Finding a crystal with a set density among crystals of space group P4/mmm

Among 14 crystals of space group P4/mmm, one with a density of 5.872 g/cm³ is sought. The tolerance is 0.400 g/cm³. Candidates are calculated one after another with PBEsol in CP2K.

The candidates and their known mean atomic mass are listed below.

| candidate | mean atomic mass (u) |
|---|---|
| AlAgRe2 | 126.82 |
| Ca6AsPCl6 | 39.93 |
| Sr3Ti2SnO9 | 41.42 |
| GePbTeSe | 121.60 |
| AuBi | 202.97 |
| GaAlN2 | 31.18 |
| BaSrAl8 | 44.08 |
| CoNiSi2 | 43.45 |
| TiTaCN | 63.71 |
| BaHfTi2O6 | 50.75 |
| Ba2TiRuO6 | 51.96 |
| Mn2CoPd | 68.81 |
| NbCo2Ni | 67.37 |
| Sn2SN | 70.87 |

Within crystals of space group P4/mmm, the density is mostly higher where the mean atomic mass is higher. This rule from earlier results directs the search.

AuBi is calculated first. It gives 14.328 g/cm³. The value is above the target. The next candidate should have a lower mean atomic mass. Sn2SN has 70.87 u, and it gives 5.932 g/cm³. This is within the tolerance. This crystal is the one sought.